To find the pressure that gives VInSnC (P3m1) a maximum atomic spin moment of 0.232 μB within 0.020 μB, I ran a series of PBEsol calculations with SIESTA. I could run the calculations only at the following settings: 0, 0.5, 1, 1.5 and 2 GPa.

At 0 GPa, the first calculation yielded 0.630 μB. At the extreme setting used first, the result came out too high. This left settings on one side only, and the following run, at 1 GPa, gave 0.448 μB. The last two runs, joined by a straight line, point to about 2.19 GPa. I therefore calculated at 2 GPa and obtained 0.228 μB. This is within the tolerance, so the search ended there after three runs.

I list the runs here in the order in which they were performed.

```
pressure (GPa)  max. spin moment of an atom (μB)
0                                          0.630
1                                          0.448
2                                          0.228
```